Matching a wanted density among crystals that contain nickel

Which of 11 crystals that contain nickel has a density of 9.82 g/cm³, give or take 0.20 g/cm³? To answer this, we calculate the density of one candidate after another, using PET-OMat-S in UPET. For each candidate we already know the mean atomic mass, as listed below.

| candidate | mean atomic mass (u) |
|---|---|
| Ni7RuSi4 (C2/m) | 52 |
| NiTe2 (CdI2 type) | 105 |
| Co2Ni2Si7Ge (Fmm2) | 42 |
| Co2Ni (Cm) | 59 |
| HfNiPt2Si4 (Pm) | 92 |
| Ba2Ni5Ge4 (C2/m) | 78 |
| TmNiAs (half-Heusler) | 101 |
| MnCoNi3Pt3 (P-4m2) | 109 |
| CeNi2Si2 (I4/mmm) | 63 |
| Ni4Pd (Immm) | 68 |
| Co4NiSi10 (C2/m) | 38 |

For crystals that contain nickel, earlier results suggest that a higher mean atomic mass mostly goes with a higher density. This trend helps us decide which candidate to try next. We begin the search with Co4NiSi10, obtaining a density of 4.96 g/cm³. Too low. A crystal with a higher mean atomic mass should bring us closer, so we try HfNiPt2Si4 with 92 u, which gives 9.91 g/cm³. This is the crystal we wanted, found after two runs.